Looking for the biaxial strain in the (0001) plane that gives LaNd (R-3m) the wanted density of states near the Fermi level

Looking for the biaxial strain in the (0001) plane that puts the density of states near the Fermi level of LaNd (R-3m) at 6.655 states/eV per atom to within 0.200 states/eV per atom, using PBE calculations in VASP. The available settings are limited to -1.5, -0.75, 0, +0.75 and +1.5 %, and the answer must be sought among these.

First run at 0 %: 2.744 states/eV per atom. That falls short, but one run isn't enough to pick a direction. At -1.5 % we get 2.635 states/eV per atom. Wrong way. A run at +0.75 %, on the opposite side, gives 2.801 states/eV per atom. Still not there, though the direction is right. At +1.5 % we get 6.576 states/eV per atom. That matches 6.655 states/eV per atom within the tolerance. Search finished.